## Search among films that contain oxygen for a target electron affinity

We require a crystal, from 9 films that contain oxygen, whose electron affinity is 4.07 eV (tolerance 0.06 eV). Each candidate is calculated in turn with CP2K at the optB88-vdW level.

For each candidate, the band gap from previous calculations is tabulated below.

| candidate | crystal structure | film | band gap (eV) |
|---|---|---|---|
| ZrTiO4(010) | P2_12_12 | 12.8 Å | 2.686 |
| LaCO(010) | C2/m | 4.0 Å | 3.556 |
| Ge5S2O8(001) | – | 9 Å, S at the surface | 1.454 |
| Hf3Sn3S4O8(010) | – | 7 Å, S at the surface | 1.215 |
| GeO2(0001) | P3_221 | 9.5 Å | 3.357 |
| ZnWO4(001) | P2/c | 9.9 Å | 3.230 |
| Ge5Se2O8(001) | – | 9 Å, Se at the surface | 1.117 |
| Ta2O5(110) | Cmmm | 7.4 Å | 2.812 |
| Y6Sc3Al3S4O14(11-20) | – | 8 Å, S at the surface | 2.962 |

For films that contain oxygen, previous results indicate that the electron affinity is mostly smaller where the band gap is larger. The choice of the next candidate follows this trend.

We began with ZrTiO4(010), which gives 4.21 eV.

Being too high, this points towards a larger band gap. The candidate Ta2O5(110), with a band gap of 2.812 eV, gives 4.11 eV.

This crystal fits the target, and the search stops here.